The problem is to find the share of Si replaced by Ge at which the mean nearest-neighbour distance of Si3Sn (P3m1) reaches 2.4828 Å, within 0.0020 Å. Calculations with GFN1-xTB in tblite are used to answer it. Runs may be carried out at 0, 33.3, 66.7 and 100 %, and at no other settings.

At 33.3 %, the initial run gives 2.4765 Å. The result lies below the target. To learn in which direction to move, we make a second run at 66.7 % and obtain 2.4875 Å. Between the neighbouring settings 33.3 % and 66.7 % the result passes through the target value 2.4828 Å, but neither setting brings it within the tolerance. The best available choice is 66.7 %, which gives 2.4875 Å. A linear estimate between the two results places the target near 52 %.